The goal is a crystal with an ionisation energy of 5.7 eV, within 0.1 eV, from a pool of 10 films with (110) faces. Calculations with PBEsol, run in the unnamed plane-wave code, check the candidates one by one.

Each candidate's mean nearest-neighbour distance has been calculated before. The values are as follows.

```
candidate       crystal structure    film  mean nearest-neighbour distance (Å)
AlSb(110)             zinc blende   8.7 Å                                 2.65
Cd2SeS(110)                 I-42d   6.3 Å                                 2.50
BeSnP2(110)                 I-42d   9.5 Å                                 2.23
Sr2HfSiO6(110)              Fm-3m  10.9 Å                                 1.96
Y2Si2O7(110)                 C2/m  16.1 Å                                 1.74
ZnO(110)                 P4_2/mnm   9.8 Å                                 1.90
CdS(110)              zinc blende  14.4 Å                                 2.49
TaGaO4(110)              I4_1/amd   4.5 Å                                 1.92
ScInN2(110)                P4/mmm   4.5 Å                                 2.18
MgSe(110)               rock salt   9.7 Å                                 2.64
```

A pattern from earlier results for films with (110) faces helps here: those whose mean nearest-neighbour distance is larger mostly have an ionisation energy that is lower.

We begin with MgSe(110). Its ionisation energy comes out as 4.8 eV.

The result lies below the target. We move to a crystal with a smaller mean nearest-neighbour distance, Cd2SeS(110) (2.50 Å), and get 5.7 eV.

This is the crystal the search was looking for, found after two runs.